# Determination of the biaxial strain in the (001) plane at which Ge4Se3S (Pm) attains a prescribed band gap

This problem asks for the biaxial strain in the (001) plane that brings the band gap of Ge4Se3S (Pm) to 0.240 eV, within 0.030 eV. Each run is a rev-vdW-DF2 calculation in VASP 6.6.1. A run may be performed at each of the settings -2.4, -1.6, -0.8 and 0 %, but at no other setting.

At 0 %, the first calculation yields 0.760 eV. The first run, at the extreme setting, gave a value that was too high, which leaves only one direction open. The run at -1.6 % comes next and yields 0.446 eV. The straight line through the two most recent results meets the target at roughly -2.65 %. At -2.4 %, the nearest setting available, the result is 0.257 eV. This is within the tolerance, and the search ends here.